A volume per atom of 9.278 Å³, within 0.020 Å³, was sought for SiGe3O8 (Cmmm) by varying the biaxial strain in the (001) plane. All runs were performed with PBEsol in VASP. Calculations can be performed only at the following settings: 0, +1, +2 and +3 %.

The calculation at 0 %, the first of the series, gave 9.016 Å³. Because stretching a crystal usually gives it more volume, a value that is too low indicates on which side the next setting should lie. Accordingly, +2 % was tried, with a result of 9.277 Å³. This result is within the tolerance, so the search was concluded.